### Which of the crystals that contain copper has the wanted maximum zone-centre phonon frequency without LO shift

Among 15 crystals that contain copper, one with a maximum zone-centre phonon frequency without LO shift of 247.72 cm⁻¹, within 20.00 cm⁻¹, is sought. Calculations with MACE-MPA-0 in MACE are run one candidate at a time.

For each candidate, earlier calculations provide the mean nearest-neighbour distance. These values are given in the table.

```
candidate   structure  mean nearest-neighbour distance (Å)
BaZrCuO4         I4mm                                2.117
Al3CoNiCu        Amm2                                2.426
TiAlCu2          P4mm                                2.580
Sr3Fe2CuO6     P4/mmm                                2.174
Hf2FeCuO6          R3                                2.064
Cu3Ir            Cmmm                                2.614
LiCu3O2         Pn-3m                                2.202
AlNiCu           Imma                                2.485
CoCu3           P-6m2                                2.534
AlCuSi2O6        C2/c                                1.660
MgHfCu2S4       P-3m1                                2.229
Al3Cu2AgO6       C2/m                                1.912
AlInCu2Se4      P-3m1                                2.369
Sc2CuPbO6       P-6m2                                2.045
Zn4CuO5           R3m                                1.994
```

Among crystals that contain copper, a larger mean nearest-neighbour distance mostly goes with a lower maximum zone-centre phonon frequency without LO shift. This follows from earlier results and guides the search.

First, AlInCu2Se4 is calculated. The result is 327.87 cm⁻¹. Too high. A crystal with a larger mean nearest-neighbour distance is next. AlNiCu has 2.485 Å and gives 397.53 cm⁻¹. The result for AlNiCu went the wrong way. The mean nearest-neighbour distance is clearly not the only factor. The search goes on. Since the value is too high, we move to a larger mean nearest-neighbour distance. The candidate is Cu3Ir (2.614 Å), which gives 232.25 cm⁻¹. This crystal meets the target. The search took three runs.